**Share of As replaced by P as a handle on the lattice parameter c of CdSnAs2 (I-42d)**

We look for the share of As replaced by P at which CdSnAs2 (I-42d) has a lattice parameter c of 11.97 Å, within 0.02 Å, using PET-OMat-S in UPET 0.3.1. Keep in mind that runs can be done only at 0, 25, 50, 75 and 100 %.

The search begins with a run at 0 %, which gives 12.18 Å. An extreme setting was used first, and the result was too high. The remaining candidates all lie on one side of it. Next is 50 %, with a result of 11.98 Å. This meets the target of 11.97 Å within the tolerance, so no further runs are needed. In total the search took two runs.